### The biaxial strain in the plane normal to [111] at which AlN (zinc blende) attains a given shortest interatomic distance

The task is to find the biaxial strain in the plane normal to [111] that brings the shortest interatomic distance of AlN (zinc blende) to 1.907 Å, within 0.001 Å, with PBE calculations in the unnamed code. Calculations are available only at -1.67, -0.83, -0.42 and 0 %.

A first calculation at -1.67 % gives 1.885 Å.

Since stretching a crystal usually moves its atoms apart and the present value is too low, -0.42 % is the natural next setting. It yields 1.901 Å.

A straight line through the last two runs reaches the target at about +0.05 %. The nearest available setting, 0 %, gives 1.907 Å.

The run at 0 %, with 1.907 Å, meets the target of 1.907 Å.